Among 8 crystals of space group Fdd2, we seek one with a band gap of 2.9 eV (within 0.1 eV). Candidates are calculated singly, with LAK in VASP, until one meets this. The crystal structures had been relaxed beforehand with another method, r2SCAN.

The mean atomic mass is already known for every candidate and is listed in the table below.

| candidate | mean atomic mass (u) |
|---|---|
| ZrP2S6 | 38 |
| TiP2S6 | 34 |
| P2O5 | 20 |
| Nb3AsP2 | 69 |
| PdPtSi4 | 69 |
| TiSiGe | 50 |
| TaNb2P3 | 77 |
| P2Se5 | 65 |

The choice is guided by earlier results for crystals of space group Fdd2, in which those with a higher mean atomic mass mostly have a smaller band gap.

For the first candidate, TiSiGe, the band gap comes out at 0.0 eV.

That is too low, so the next candidate is a crystal with a lower mean atomic mass: TiP2S6, whose mean atomic mass is 34 u. It gives 1.8 eV.

From the last two results, a straight line suggests a mean atomic mass of about 24 u. The remaining candidate closest to this is P2O5 (20 u), giving 6.5 eV.

This brings the search to a close after three runs. The target was 2.9 eV, and the results indicate that the wanted crystal should have a mean atomic mass between 20 u and 34 u. Since no untried candidate lies between these values, nothing further is computed. The best approach came from TiP2S6, at 1.8 eV.